We seek the biaxial strain in the (001) plane at which Si7C (Amm2) has a volume per atom of 17.343 Å³, to within 0.040 Å³, and we use PET-OMat-S in UPET 0.3.1 to find it. The calculations cover only the settings -3.6, -2.4, -1.2 and 0 %.

We begin at 0 % and obtain 17.587 Å³.

The value so far is too high. Since stretching a crystal usually gives it more volume, the next run moves to -1.2 %, which gives 17.351 Å³. This lies within the tolerance, and the search ends after two runs.